# Screening of crystals of space group Imm2 that contain sulfur by density

Sought: a crystal among 14 crystals of space group Imm2 that contain sulfur whose density is 3.91 g/cm³, within 0.10 g/cm³. The density is obtained with PBEsol in VASP 6.6.1, for one candidate at a time.

The candidates are listed below together with their known mean atomic mass.

```
candidate   mean atomic mass (u)
ZnCdHgS3                      79
Hf2SeS                       117
BaSr3S6                       59
PtReTe2S2                    117
Hg5TeSeS3                    131
Hg3TeSeS                     140
Cd3Se2S                       88
Hg5SeS4                      121
Zn3Hg2SeS4                    80
Ti2SeS                        52
CdHg4S5                      108
TaReTe2S2                    114
Zr2SeS                        73
ZnCd4Se3S2                    82
```

For crystals of space group Imm2 that contain sulfur, earlier results indicate that the mean atomic mass and the density mostly rise together. Candidates were therefore chosen on this basis.

The search begins with ZnCd4Se3S2, which gives 5.31 g/cm³.

Since the value is too high, a candidate with a lower mean atomic mass is chosen. BaSr3S6 (59 u) gives 3.91 g/cm³.

The target 3.91 g/cm³ is thereby met, so this crystal was taken as the one looked for.